For Al2Ga2P3N (Cm), the share of P replaced by As is sought at which the mean nearest-neighbour distance comes to 2.1270 Å within 0.0020 Å. The runs use PBE in VASP. Calculations are available only at the following settings: 0, 33.3, 66.7, 83.3 and 100 %.

A first run is made at 100 %. It gives 2.1693 Å. Because the first setting lay at the limit of the range and the value came out too high, only one side is left to search. The run at 66.7 % gives 2.1586 Å. The change was in the right direction but too small. Going on to 33.3 % gives 2.1390 Å. Drawing a straight line through the last two results puts the target near 13 %. At 0 %, the nearest setting, the value is 2.1282 Å. The result meets the target of 2.1270 Å within the tolerance, so no further run is needed. The search took four runs.